**A target minimum direct gap among crystals of space group P-6m2**

Which of 13 crystals of space group P-6m2 has a minimum direct gap of 0.64 eV, within 0.05 eV? The minimum direct gap is calculated for one candidate at a time, with PBE+D3(BJ) in GPAW 26.7.0.

Earlier calculations give the formation energy of each candidate. The table below lists them.

```
candidate	formation energy (eV/atom)
In4Se3S	-0.51
CaInH2N	0.10
GaSe	-0.57
B4PN3	-0.22
MgPbSeS	-0.69
GaS	-0.73
WMoSe4	-0.62
WMoO4	-1.90
GaTe	-0.31
Ga2TeSe	-0.41
B4AsN3	0.26
W3MoS8	-0.98
WMoS4	-0.99
```

In crystals of space group P-6m2, the formation energy and the minimum direct gap mostly move in opposite directions, as earlier results show. Those with a higher formation energy thus tend to have a smaller minimum direct gap. This guided the search.

1. The search starts with GaS. The result is 1.54 eV.
2. The value is too high. The search moves to a higher formation energy. CaInH2N, with 0.10 eV/atom, gives 0.61 eV.

The crystal meets the condition. The search took two runs.